Among 13 indium vacancies, one with a defect formation energy of 2.58 eV ± 0.20 eV is to be found. PBE calculations in VASP 6.6.1 are made for one candidate at a time.

The outward shift of the neighbours of each candidate, known from earlier calculations, is listed in the table below.

| candidate | crystal structure | defect | mean outward shift of neighbours (Å) |
|---|---|---|---|
| In2Au | P4/nmm | In vacancy (next to 5 Au and 8 In), cell of 23 atoms | −0.12 |
| GaInSb2 | P3m1 | In vacancy, cell of 35 atoms | −0.44 |
| In2CdS4 | spinel | In vacancy, cell of 27 atoms | 0.45 |
| Ga2In2As3P | R3m | In vacancy (next to 3 As and 1 P), cell of 31 atoms | −0.27 |
| AlInCu2O4 | Pnnm | In vacancy, cell of 31 atoms | 0.09 |
| InAlN2 | P3m1 | In vacancy (site 1 of 3), cell of 35 atoms | 0.10 |
| Sc4AlIn2N7 | R3m | In vacancy (site 2 of 2), cell of 41 atoms | 0.13 |
| GaIn3As4 | P-43m | In vacancy, cell of 31 atoms | −0.31 |
| In2SbP | P3m1 | In vacancy (next to 3 P and 1 Sb), cell of 35 atoms | −0.20 |
| ScInN2 | Amm2 | In vacancy (site 3 of 3), cell of 23 atoms | 0.11 |
| MgIn2O4 | spinel | In vacancy, cell of 27 atoms | 0.22 |
| Sc3In2N5 | R-3m | In vacancy, cell of 29 atoms | 0.12 |
| ScAlInN3 | P3m1 | In vacancy, cell of 23 atoms | 0.10 |

The candidates were chosen with the help of a trend seen in earlier results for indium vacancies: where the outward shift of the neighbours is larger, the defect formation energy is mostly higher as well.

For the In vacancy in AlInCu2O4, the first candidate, a defect formation energy of 5.10 eV is calculated.

Too high a value is found, so the search moves to a smaller outward shift of the neighbours. For the In vacancy in Ga2In2As3P, with −0.27 Å, 2.78 eV is obtained.

Since the result lies within the tolerance of the target, the search among the crystals is ended here, after two runs.